Finding the biaxial strain in the (0001) plane at which Ga3PO7 (R3m) reaches a target minimum direct gap

The goal is a minimum direct gap of 4.634 eV for Ga3PO7 (R3m), within 0.020 eV, by adjusting the biaxial strain in the (0001) plane. The runs below were done with HSE06@PBE in GPAW 26.7.0. The atomic positions and cell shapes were taken from a prior PBE relaxation. Of all the settings one might want, only 0, +1, +2 and +3 % can actually be computed.

At 0 % the result is 4.839 eV.

At an end of the range, the first value was too high. There is nothing further out to try, so the search steps inward to +1 %, where the value is 4.739 eV.

From a straight line through the two most recent results, the target should be at about +2.0 %. The run at +2 %, as close as possible to that, gives 4.629 eV.

This result is close enough to 4.634 eV, and the search ends after three runs.

Here are all the runs described above, in the order they were made:

```
strain (%)  minimum direct gap (eV)
0                             4.839
1                             4.739
2                             4.629
```